Goal: a mean nearest-neighbour distance of 2.6849 Å ± 0.0200 Å for Cu3Rh (Cmmm), by varying the share of Cu replaced by Ag. Calculations: PBEsol, SIESTA 5.4.2. Runs can be made at 0, 33.3, 66.7 and 100 % only.

The run at 66.7 % comes out at 2.7168 Å. Too high, so a probe at 0 % follows and gives 2.5567 Å. Since the target falls between 0 % and 66.7 %, the run at 33.3 % follows and gives 2.6387 Å. Result: no setting found. 2.6849 Å falls between the values for 33.3 % and 66.7 %. Closest: 66.7 % (2.7168 Å). Straight-line estimate: about 53 %.